You wanted to know what strain along [010] under uniaxial stress brings the transverse strain of Co2PdPbO4 (P2/m) to -0.40 %, give or take 0.04 %. I ran PBEsol calculations in VASP to find out. We can run at -1.5, -0.75, +0.75 and +1.5 %, but not at anything in between or beyond those.

To begin with I did a run at -0.75 % and got 0.19 %.

Because a crystal that is stretched in one direction usually shrinks across it, a value that is too high tells you which side of the range to search. I therefore went to +1.5 % and got -0.38 %.

That falls within the tolerance, so no further runs were needed.